It is to be determined at which pressure a lattice parameter a of 10.693 Å ± 0.002 Å is obtained for Ag6AsPS6 (R3). PET-MAD-S 1.6 calculations are run in UPET for this. Only the settings 0, 0.5, 1 and 1.5 GPa can be used for the runs.

The search is started at 0 GPa, where 10.713 Å results.

Because pressure usually shortens the lattice parameters, a value that is too high indicates on which side the next setting should lie. The setting 1 GPa was taken and yielded 10.693 Å. The result lies close enough to the target, and no further runs are needed. In total, two runs were made.